Which of 12 crystals of space group Cm has a band gap of 2.96 eV, within 0.10 eV? This is found by calculations with PBEsol in GPAW, one candidate at a time. The formation energy of each candidate is known from earlier calculations. The values are listed below.

| candidate | formation energy (eV/atom) |
|---|---|
| Hf2Pt2SeS7 | −0.90 |
| Ga5InSb3As3 | −0.17 |
| Li2Mn3Te4 | −0.19 |
| In3TlBi2Sb2 | 0.04 |
| ZrHfGe2O8 | −2.53 |
| CdHg2S3 | −0.36 |
| YSc3AlN5 | −1.77 |
| Al2B4P3N3 | −0.49 |
| MgZnTe2 | −0.59 |
| Ba3TiAl2O8 | −2.83 |
| Cs2Ge2I3Br3 | −1.16 |
| AlIn2PN2 | −0.25 |

Earlier results for crystals of space group Cm show that those with a higher formation energy mostly have a smaller band gap. This is used to guide the choice. The first candidate is Ga5InSb3As3. Its band gap comes out as 0.00 eV. The value is too low. The next candidate, ZrHfGe2O8, has a lower formation energy (−2.53 eV/atom). For it, 3.56 eV is obtained. The value is too high. The next candidate, YSc3AlN5, has a higher formation energy (−1.77 eV/atom). For it, 0.16 eV is obtained. Among the untried candidates, none has a formation energy between −2.53 eV/atom and −1.77 eV/atom. This interval is where the wanted crystal is expected, given the results so far and the search rule. The search is therefore ended without a hit. The closest value was 3.56 eV, for ZrHfGe2O8.